Which of 14 crystals that contain oxygen has a shear modulus of 70.3 GPa, within 3.0 GPa? To find out, we calculate the shear modulus with rigid-ion Morse in LAMMPS 22 Jul 2025, one candidate at a time.

Earlier calculations already give the volume per atom of each candidate, as listed in the following table.

```
candidate,structure,volume per atom (Å³)
Ba3ZrSn2O9,P-3m1,14.278
Zn4Si3GeO12,R3,8.976
CaZn3O4,Pm-3m,10.612
Mg4Ti2SiGeO12,R3,10.072
Mg4SiGeO8,F-43m,10.040
MgCo3O4,C2/m,9.541
MnZnO2,Pmc2_1,12.697
ZrTi2SnO8,I-4,11.077
LiAl5O8,Pmna,8.562
GeSnO4,P-42_1m,10.629
SrMg3O4,Pm-3m,11.977
Ba2SnO4,I4/mmm,16.361
Zn4SiGeO8,P3m1,10.717
SiO2,Fd-3m,17.010
```

To choose among the candidates, we relied on a trend seen in earlier results for crystals that contain oxygen: a larger volume per atom mostly goes with a lower shear modulus.

1. We begin the search with MnZnO2 and obtain a shear modulus of 25.8 GPa.
2. We need to bring the value up, so the next crystal should have a smaller volume per atom. We pick LiAl5O8 (8.562 Å³) and get 112.6 GPa.
3. The last two results define a straight line, which meets the target at a volume per atom of about 10.577 Å³. Of the remaining candidates, CaZn3O4 with 10.612 Å³ is nearest to this, and it gives 89.8 GPa.
4. If the result changes linearly with the volume per atom through the last two points, the target lies at about 12.365 Å³. We therefore take SrMg3O4, whose volume per atom of 11.977 Å³ is the closest left, and get 69.7 GPa.

With this result the crystal meets the requirement, and the search stops.